## A search through crystals that contain aluminium for a specific formation energy

The question is which of 14 crystals that contain aluminium has a formation energy of −1.2424 eV/atom, within 0.0300 eV/atom. The formation energy is calculated with PBEsol in VASP, one candidate at a time. For each candidate, the mean nearest-neighbour distance is known from earlier work. The table lists them.

```
candidate             mean nearest-neighbour distance (Å)
Al4Tl4Sb3AsP4 (P3m1)                                2.546
Al4Ga2As5P (P3m1)                                   2.431
Al2GaInSb4 (R3m)                                    2.678
Al3SbP2 (P3m1)                                      2.414
Al2NiCu2Ag3 (Amm2)                                  2.600
Zr10AlGaPb6 (P-31m)                                 2.870
Ca4AlGa3Si4H4 (P3m1)                                2.070
Al3GaAs3P (Pm)                                      2.413
Al4AsN3 (Amm2)                                      1.975
Al3Ga4As7 (R3m)                                     2.454
Mg3Al2Si3N8 (Pm)                                    1.813
Li2AlAg (Heusler)                                   2.674
Ti2TaNbAl8Ni4 (Fmm2)                                2.542
Mn2Al2SiGe (P4/nmm)                                 2.465
```

What helps in picking candidates is that, for crystals that contain aluminium, earlier results mostly pair a larger mean nearest-neighbour distance with a higher formation energy. The first candidate is Ca4AlGa3Si4H4, and its formation energy comes out at −0.4271 eV/atom. To bring the value down, the next candidate needs a smaller mean nearest-neighbour distance. That is Mg3Al2Si3N8, with 1.813 Å, which gives −1.2219 eV/atom. So this crystal is the one, found after two runs.